Question: at which share of Cu replaced by Pt does the lattice parameter a of TaAl2Cu (I4/mmm) reach 5.4424 Å, within 0.0040 Å? I answer it with PET-OMat-S calculations in UPET. I can only run the calculations at 0, 25, 50, 75 and 100 %.

Run 1, at 100 %, gives 5.6668 Å. My first run was at one end of the range of settings, and its value came out too high. That leaves only settings on one side, so I ran 50 % next. It gives 5.5333 Å. From a straight line through the last two runs the target should lie at about 16 %. At 25 %, the closest I can use, I get 5.4511 Å. Closer, but not there yet. I go on to 0 %, which gives 5.4419 Å. This is close enough to 5.4424 Å, and the search ends.